Search among crystals of two elements for a specified minimum direct gap

A crystal with a minimum direct gap of 4.8 eV, within 0.2 eV, was searched for among 12 crystals of two elements. To this end, the minimum direct gap was computed with Quantum ESPRESSO, using BLYP, for one candidate at a time. The crystal structures had been relaxed beforehand with PBE.

The following table gives the known mean atomic mass for each candidate.

| candidate | structure | mean atomic mass (u) |
|---|---|---|
| Si4Sn | R-3m | 46.2 |
| SiC | zinc blende | 20.0 |
| GaN | zinc blende | 41.9 |
| SiC | R3m | 20.0 |
| Rb2O | R-3m | 62.3 |
| SiO2 | R32 | 20.0 |
| ZrO2 | Pca2_1 | 41.1 |
| SiC | wurtzite | 20.0 |
| SiC | P6_3mc | 20.0 |
| SiGe | I-4m2 | 50.4 |
| HgTe | P3_221 | 164.1 |
| WO3 | P4/ncc | 58.0 |

For crystals of two elements, earlier results indicate that the minimum direct gap is mostly smaller when the mean atomic mass is higher. This relation was applied in selecting the candidates.

The calculation for WO3, chosen as the first candidate, yielded 0.8 eV. The value being below the target, the next candidate was SiC (zinc blende), which has a lower mean atomic mass (20.0 u). It gave 4.8 eV. With this value, the crystal sought was found, and no further candidates were examined.